Setting the mean nearest-neighbour distance of Bi3SbTe6 (single layer) through the choice of biaxial strain in its plane

For Bi3SbTe6 (single layer), the biaxial strain in its plane giving a mean nearest-neighbour distance of 3.0272 Å within 0.0020 Å is located with PBEsol calculations in VASP. The accessible settings are limited to -2.4, -1.2, 0, +1.2 and +2.4 %.

The calculation at 0 % comes first and gives 3.0426 Å. Because stretching a crystal usually moves its atoms apart, a value that is too high calls for −2.4 %. This gives 3.0231 Å.

Since the target falls between the results at −2.4 % and 0 %, we run at −1.2 %, which lies between them, and obtain 3.0327 Å. Between the neighbouring settings −2.4 % and −1.2 % the result passes the target of 3.0272 Å, yet neither run is within tolerance. The nearest result is 3.0231 Å, from −2.4 %. Interpolating linearly gives about −1.9 % for the target.